We seek the biaxial strain in the (0001) plane at which MgGeN2 (P3m1) has a strain normal to the plane of -0.437 %, within 0.040 %. The answer comes from PBE calculations in Quantum ESPRESSO 7.5. The available settings are -1, -0.5, +0.5 and +1 %. No others can be used.

The search begins at +0.5 %, with a result of -0.224 %.

The value so far is too high. It is known that a crystal that is stretched in a plane usually gets thinner across it. The next run therefore used +1 % and gave -0.449 %.

This meets the target of -0.437 % within the tolerance. The search ends after two runs.